**Matching a chosen linear thermal expansion coefficient at 300 K within a set of crystals that contain chlorine**

We want to find, among 9 crystals that contain chlorine, one with a linear thermal expansion coefficient at 300 K of 15.2 ×10⁻⁶/K give or take 1.0 ×10⁻⁶/K. Each candidate is calculated in turn using VASP with PBEsol. The table below lists the shear modulus of each candidate, taken from earlier calculations.

| candidate | structure | shear modulus (GPa) |
|---|---|---|
| Rb4ICl3 | Pm-3m | 7.17 |
| Ca2NCl | R-3m | 41.91 |
| Cu2ICl | P-4m2 | 13.45 |
| Sr2H2BrCl | P4mm | 22.81 |
| BaCl2 | fluorite | 13.13 |
| NaAg3Cl4 | Pm-3m | 10.95 |
| K2BrCl | P4/mmm | 8.94 |
| Cs2AgSbCl6 | Fm-3m | 10.69 |
| Rb4BrCl3 | Pm-3m | 7.97 |

Previous results for crystals that contain chlorine show linear thermal expansion coefficient at 300 K mostly decreasing as shear modulus increases, so the candidates are chosen with that in mind. First up is NaAg3Cl4. The calculation gives a linear thermal expansion coefficient at 300 K of 31.0 ×10⁻⁶/K. Above target. Going to a higher shear modulus, we calculate Sr2H2BrCl (22.81 GPa) and get 21.4 ×10⁻⁶/K. Too high, so we pick a candidate with a higher shear modulus. Ca2NCl has 41.91 GPa and gives 15.6 ×10⁻⁶/K. That matches 15.2 ×10⁻⁶/K within the tolerance, so this crystal is the one, found after three runs.